At which strain along [11-20] under uniaxial stress does the uniaxial stress of TaTe2 (R-3m) reach −1.14 GPa, within 0.30 GPa? We answer this with PBE+D3(BJ) calculations in VASP. Only the settings -3, -1.5, +1.5 and +3 % are available for runs.

At +1.5 %, the first result is 1.40 GPa. The value is too high. Since more stretching needs more tensile stress, the next setting to try is −3 %, which gives −2.88 GPa.

From the last two runs, a linear estimate puts the target at about −1.2 %. At −1.5 %, the nearest available setting, the result is −1.33 GPa. The result is within the tolerance, so no more runs are needed. The search took three runs.